Which of 9 crystals of space group P-6m2 has a density of 5.65 g/cm³ (tolerance 0.10 g/cm³)? Candidates are evaluated sequentially with rev-vdW-DF2 in Quantum ESPRESSO 7.5.

The mean atomic mass of each candidate is known beforehand and listed below.

```
candidate  mean atomic mass (u)
WBiBr                    157.57
WSbBr                    128.50
HfMoTe2S2                 98.96
Re2SeS3                   91.26
SiPbC2                    64.83
TaBiTe4                  150.05
WPBr                      98.24
WAsBr                    112.89
WMo3S8                    60.68
```

For crystals of space group P-6m2, a higher density is mostly found together with a higher mean atomic mass, according to earlier results. Candidates are chosen accordingly. The first candidate, TaBiTe4, gives a density of 8.25 g/cm³. Since the result is too high, the next candidate has a lower mean atomic mass. HfMoTe2S2, with 98.96 u, gives 7.41 g/cm³. The next candidate, SiPbC2, has a lower mean atomic mass of 64.83 u, chosen because the last result was too high. Its result is 5.87 g/cm³. This is above the target, so the next candidate has a lower mean atomic mass: WMo3S8, with a mean atomic mass of 60.68 u. It gives 5.60 g/cm³. As this result lies within tolerance of the target value, this crystal is the one sought.